Suppose we need the mean nearest-neighbour distance of TiCrC2 (R-3m) to be 2.0652 Å, to within 0.0010 Å. At which biaxial strain in the (0001) plane does that happen? Calculations with PBEsol in VASP can tell us. Keep in mind that runs can only be done at the following settings: 0, +0.5, +1 and +1.5 %.

Our first try is at 0 %, and it gives 2.0574 Å. So far the value is too low. Since stretching a crystal usually moves its atoms apart, the next setting should lie on the side this points to, so we try +0.5 %. It gives 2.0622 Å. From the last two runs, a linear estimate puts the target at roughly +0.81 %. We take +1 %, the nearest available setting, and obtain 2.0670 Å. Neighbouring settings +0.5 % and +1 % bracket the target of 2.0652 Å, yet neither comes within the tolerance, so no setting works here. Of the two, +1 % comes closest, giving 2.0670 Å. Drawing a straight line between the two results, we would reach the target at about +0.81 %.